### KCl (rock salt): the biaxial strain in the (001) plane needed for a target band gap

This search finds the biaxial strain in the (001) plane that gives KCl (rock salt) a band gap of 5.765 eV, within 0.010 eV. Each run is an MS2 calculation in GPAW. Structures come from a prior relaxation with PBE. No setting other than -3.6, -2.4, -1.2 and 0 % can be run.

Starting at 0 %, the value is 5.670 eV. The opening run, at an extreme setting, gave too low a value. That leaves settings on a single side. Next is -1.2 %, with a result of 5.737 eV. The last step went the right way but not far enough. The next run, further on at -2.4 %, gives 5.803 eV. Between -2.4 % and -1.2 % the result crosses 5.765 eV, yet neither setting falls within tolerance. The nearer of the two is -1.2 %, giving 5.737 eV. Interpolating linearly between them gives about -1.7 % for the target.

All runs described above are listed below in the order they were made.

```
strain (%)	band gap (eV)
0	5.670
-1.2	5.737
-2.4	5.803
```